Solution: choosing the thickness of a film with (0001) faces that gives MgSnO3 (R-3) its wanted band gap

For MgSnO3 (R-3), find the thickness of a film with (0001) faces at which the band gap comes to 3.05 eV within 0.02 eV. Each run is a calculation with PBEsol in VASP 6.6.1. Results can be obtained for 4.7, 9.4, 14.1 and 18.8 Å, and for no other settings.

A first calculation at 18.8 Å yields 2.84 eV. Result of the first run: too low, at an extreme setting. That leaves the settings on one side only. Next: 14.1 Å, which gives 2.91 eV. The last step went the right way but not far enough, so the next run is at 4.7 Å, further on. It gives 3.15 eV. With the target between the results at 4.7 Å and 14.1 Å, a setting in between, 9.4 Å, gives 3.04 eV. This is within the tolerance, so the search ends here.